The question here is at which pressure the maximum zone-centre phonon frequency without LO shift of Sr3SiSe (P3m1) reaches 286.47 cm⁻¹, within 3.00 cm⁻¹. We'll answer it with PET-OMat-S calculations in UPET. The runs are limited to 0, 1, 2 and 4 GPa, with nothing in between.

Our first run is at 0 GPa, and it comes out at 254.93 cm⁻¹.
Here the first run already used the outermost setting and landed too low. With only one side left to try, we take 2 GPa, and the result is 287.23 cm⁻¹.
This result meets the target within the tolerance, and with two runs made, we're finished.
Between the runs, exactly 286.47 cm⁻¹ would fall at approximately 1.95 GPa, by interpolation.